Problem: for ZrTiO4 (Pmma), which biaxial strain in the (001) plane brings the minimum direct gap to 2.32 eV within 0.02 eV? Each trial is an AM05 calculation in SIESTA. The available settings are limited to -4.5, -3, -1.5 and 0 %.

The first run, at 0 %, gives 2.21 eV. Result of the first run: too low, at the end of the range. Hence the search continues on the one remaining side, with -3 %, which gives 2.47 eV.

A linear estimate gives about -1.3 %. The nearest setting that can be run is -1.5 %. It gives 2.32 eV. This matches 2.32 eV within the tolerance, which ends the search.